# Finding the biaxial strain in its plane that gives Bi2Te2Se (single layer) the wanted maximum zone-centre phonon frequency without LO shift

At which biaxial strain in its plane does the maximum zone-centre phonon frequency without LO shift of Bi2Te2Se (single layer) reach 153.00 cm⁻¹, within 0.70 cm⁻¹? I answer this question with PBEsol calculations in GPAW. I can only run the calculation at the following settings: -2, -1, 0, +1 and +2 %.

I start with a run at 0 % and obtain 159.80 cm⁻¹. The value so far is too high, but I do not yet know which way to go. A second run at −1 % gives 163.29 cm⁻¹. From the last two runs, a straight line suggests about +1.9 %. I take +2 %, the nearest available setting, which gives 152.58 cm⁻¹. This is within the tolerance, so the search ends here.